Among 14 crystals of space group R-3m, the search is for one with a minimum direct gap of 1.74 eV within 0.10 eV, using HSEsol calculations in the unnamed plane-wave code, one candidate at a time. Before these calculations, all structures were relaxed with PBEsol.

Each candidate's mean atomic mass, known beforehand, appears in the table below.

```
candidate,mean atomic mass (u)
Zr4HfO10,47
Si4Ge,37
AlCuSe2,62
NaCoO2,28
ScInN2,47
Mg3Zn2O5,28
LiCoO2,24
ZnPbS2,84
InCuO2,53
Y3AlN4,44
LiAlO2,16
InAlN2,42
K4ZnP2,41
Sc3InN4,38
```

For crystals of space group R-3m, earlier results point to a link: a higher mean atomic mass usually comes with a smaller minimum direct gap. The search uses this as a guide. The search opens with Si4Ge, which gives 1.95 eV. Since the result is above the target, the next candidate has a higher mean atomic mass. The choice is K4ZnP2 (41 u), which gives 1.70 eV. Here the search stops, since this crystal meets the target within the tolerance.